Calculations with PBEsol in GPAW 26.7.0 were used to find the strain along [1-100] under uniaxial stress at which YAlO3 (P6_3/mmc) has a volume per atom of 11.607 Å³, within 0.005 Å³. Only the settings -2.4, -1.6, -0.8 and 0 % can be computed.

A first calculation at 0 % yielded 11.676 Å³. So far the result is too high. It is known that stretching a crystal usually gives it more volume. The search therefore moves to -0.8 %. There the value is 11.643 Å³.

The last two runs define a straight line that meets the target at roughly -1.67 %. The nearest setting we could use was -1.6 %, and it gave 11.610 Å³. This meets the tolerance. In total, the search required three runs.

A complete record of the runs, in the order in which they were made, is given in the table below.

| strain (%) | volume per atom (Å³) |
|---|---|
| 0 | 11.676 |
| -0.8 | 11.643 |
| -1.6 | 11.610 |